At which strain along [110] under uniaxial stress does the uniaxial stress of Ti2TaNbRu4 (P4/mmm) reach -3.97 GPa, within 0.60 GPa? This is answered with r2SCAN calculations in VASP 6.6.1. The accessible settings are limited to -2, -1, +1 and +2 %, and no intermediate values can be run.

At -2 %, the first run gives -5.47 GPa. Physically, more stretching needs more tensile stress. The value so far being too low, the next run uses +1 % and produces 1.90 GPa. Using a straight line through the last two runs, the estimate is about -1.4 %. The nearest setting, -1 %, yields -2.52 GPa. Results for the neighbouring settings -2 % and -1 % lie on either side of the target of -3.97 GPa, and both miss the tolerance. Closest is -1 %, which gives -2.52 GPa. A linear estimate between the two puts the target at about -1.5 %.